### Search of calcium-doped crystals for a given change in volume per atom

The 11 calcium-doped crystals are searched for a change in volume per atom of 2.03 %, within 0.10 %, by calculating one candidate at a time with PET-MAD-S 1.6 in UPET.

Earlier calculations give the following values of distance to the site's neighbours for the candidates:

\begin{tabular}{lrrr}
\hline
candidate & crystal structure & defect & mean distance to neighbours (Å) \\
\hline
NaLiAg2Cl4 & Pmm2 & Ca-doped, cell of 32 atoms & 2.7506 \\
Sr2TiNbO6 & I4/m & Ca-doped, cell of 30 atoms & 2.7824 \\
YB6 & Pm-3m & Ca-doped, cell of 28 atoms & 3.0006 \\
YSc2InN4 & I4/mmm & Ca-doped, cell of 32 atoms & 2.4484 \\
BaSrBi6 & P4/mmm & Ca-doped, cell of 32 atoms & 3.4745 \\
SrSi2 & I4\_1/amd & Ca-doped, cell of 30 atoms & 3.2638 \\
LaIn3 & Cu3Au type & Ca-doped, cell of 32 atoms & 3.3134 \\
SrGa2 & P6/mmm & Ca-doped, cell of 24 atoms & 3.3994 \\
La2Zn17 & R-3m & Ca-doped, cell of 38 atoms & 3.2893 \\
Na3WN3 & Cc & Ca-doped, cell of 28 atoms & 2.4157 \\
SrCd & CsCl type & Ca-doped, cell of 32 atoms & 3.4066 \\
\hline
\end{tabular}

The choice is guided by earlier results for calcium-doped crystals: where the distance to the site's neighbours is larger, the change in volume per atom is mostly smaller.

The search starts with Ca-doped La2Zn17, whose change in volume per atom comes out as -0.70 %.

Since the value is too low, the search moves to a smaller distance to the site's neighbours: Ca-doped YSc2InN4 (2.4484 Å), giving 1.20 %.

To bring the value up, Ca-doped Na3WN3 with a smaller distance to the site's neighbours (2.4157 Å) is calculated next: 2.08 %.

The result is within the tolerance, and this crystal is the one sought.